Out of 11 crystals with the antifluorite structure, which one has a minimum optical phonon frequency of 219.39 cm⁻¹ within 6.00 cm⁻¹? Candidates are calculated one at a time with PET-OMat-S in UPET 0.3.1 to answer this. For each candidate, the mean nearest-neighbour distance is known from previous calculations and is shown below.

```
candidate  mean nearest-neighbour distance (Å)
Ga2Pt                                   2.6069
Ca2C                                    2.7131
Li2O                                    2.0035
In2Au                                   2.8782
Mg2Ge                                   2.7759
V2Ni                                    2.4182
Ru2P                                    2.3997
Al2Ru                                   2.5381
In2Ag                                   2.9104
Mg2Sn                                   2.9467
Al2Pt                                   2.5801
```

Among crystals with the antifluorite structure, earlier results indicate that a larger mean nearest-neighbour distance usually goes with a lower minimum optical phonon frequency. That trend is used to guide the search.

Starting with In2Ag, the calculation gives 99.63 cm⁻¹. That is too low, so the next candidate should have a mean nearest-neighbour distance that is smaller: Al2Ru, with 2.5381 Å. It gives 252.71 cm⁻¹. The last two results, joined by a straight line, suggest a mean nearest-neighbour distance of about 2.6191 Å. That makes Ga2Pt the next choice, with 2.6069 Å, and it returns 148.81 cm⁻¹. A straight line through the last two results puts the target at a mean nearest-neighbour distance of about 2.5602 Å. Of the remaining candidates, Al2Pt comes closest at 2.5801 Å, and it gives 216.22 cm⁻¹. This is the crystal we were looking for, so the search stops here.